## Matching a required maximum zone-centre phonon frequency without LO shift within crystals of space group P3m1

Among 12 crystals of space group P3m1, one with a maximum zone-centre phonon frequency without LO shift of 682 cm⁻¹ (tolerance 20 cm⁻¹) is sought. The maximum zone-centre phonon frequency without LO shift is calculated candidate by candidate using PET-MAD-S 1.6 in UPET. Each candidate's volume per atom is already known from earlier work and is given in the table below.

| candidate | volume per atom (Å³) |
|---|---|
| Zn2CdHgS4 | 22.5 |
| AlIn2Sb2P | 29.8 |
| Mg6TeSe2S3 | 25.5 |
| Al3Ga3PN5 | 12.1 |
| Al3P2N | 16.9 |
| GaIn2As2P | 25.6 |
| In5BN6 | 14.1 |
| YAlN2 | 14.3 |
| AlInBiAs | 30.3 |
| YScBN3 | 10.5 |
| Ta3VC2 | 13.1 |
| Li6AlSn5 | 20.1 |

Earlier results for crystals of space group P3m1 show that those with a larger volume per atom mostly have a lower maximum zone-centre phonon frequency without LO shift, which guides the choice of candidate.

The first candidate is GaIn2As2P, with a maximum zone-centre phonon frequency without LO shift of 347 cm⁻¹. The value is below the target. The next candidate has a smaller volume per atom: Al3P2N, at 16.9 Å³, which gives 691 cm⁻¹. This crystal is therefore the one that was looked for, and no further candidates need checking.